For Sr2CaMoO6 (Fm-3m), we look for the pressure at which the lattice parameter a equals 8.220 Å within 0.008 Å. Each run uses PBEsol in VASP. Our calculations admit no settings other than 0, 2, 4, 6 and 8 GPa.

The search opens with a run at 4 GPa. It yields 8.143 Å.

So far the value is too low. Given that pressure usually shortens the lattice parameters, the search turns to 0 GPa, where the calculation yields 8.223 Å. With this value inside the tolerance, the search stops. It takes two runs in all.